The question is which of 15 crystals of four elements has an effective electron mass of 0.697 mₑ, within 0.050 mₑ. The effective electron mass is calculated with r2SCAN in VASP 6.6.1, one candidate at a time. The crystal structures had been relaxed beforehand with PBE.

For each candidate, the band gap is known from earlier calculations and appears in the following table.

```
candidate,band gap (eV)
K2SnI3Br3 (Fmm2),0.73
Sc2Al3BN6 (P3m1),2.61
Al2GaSb2As (P3m1),0.45
Al2GaIn2Sb5 (Cm),0.54
Ba2SrTi3O9 (P3m1),2.77
Zn2CdHgSe4 (P-42m),0.69
Y2GaInO6 (P-6m2),2.68
ZrHfGe2O8 (C2/m),1.93
Na2BiSbO4 (C2),1.50
YSc6InN8 (Cmmm),0.84
CsLuS2O8 (C2/m),6.22
Zr2TiSiO8 (I-4m2),3.96
Ba2SrHf3O9 (P4/mmm),4.13
LiPb2IO6 (Fm-3m),2.79
MgCdPb2O6 (R3),0.69
```

The choice is guided by earlier results for crystals of four elements: in these, a larger band gap mostly comes with a larger effective electron mass. First, ZrHfGe2O8 is calculated, giving an effective electron mass of 0.359 mₑ. This is too low, so a crystal with a larger band gap is next: Ba2SrTi3O9, with 2.77 eV. It gives 1.376 mₑ. Following a straight line through the two latest results, the target lies at a band gap near 2.21 eV, so Sc2Al3BN6 (2.61 eV), the nearest remaining candidate, is tried and gives 0.693 mₑ. The search therefore ends here, with this crystal as the one sought.